This search looked for a degree of spin polarisation near the Fermi level of 59 %, within 2 %, among 8 crystals that contain cerium. The degree of spin polarisation near the Fermi level was computed candidate by candidate with LDA in GPAW. The calculations used structures relaxed beforehand with PBEsol.

The mean atomic mass of each candidate was already known and is listed below.

```
candidate  structure  mean atomic mass (u)
CePt            Cmcm                   168
Rb3CeF6        Fm-3m                    51
Ce2CuO4       I4/mmm                    58
CeCoRu          Imma                   100
CeAu2Si2      I4/mmm                   118
CeHgPd         P-62m                   149
CeFeRu          Imma                    99
CeTl3F6        Fm-3m                    87
```

Earlier data on crystals that contain cerium linked a higher mean atomic mass with a lower degree of spin polarisation near the Fermi level in most cases. This relation, limited to crystals that contain cerium, directed the search.

Candidate 1, CePt, gave a degree of spin polarisation near the Fermi level of 48 %. The result lay below the target. The next candidate, CeAu2Si2, had a lower mean atomic mass (118 u) and gave 75 %. A straight line through the last two results put the target at a mean atomic mass of about 148 u. Of the remaining candidates, CeHgPd came nearest (149 u) and gave 52 %. The search, aimed at 59 %, stopped with no candidate left to try in the indicated range. The data collected and the rule guiding the search put the mean atomic mass of the wanted crystal between 118 u and 149 u. The closest value obtained was 52 %, for CeHgPd.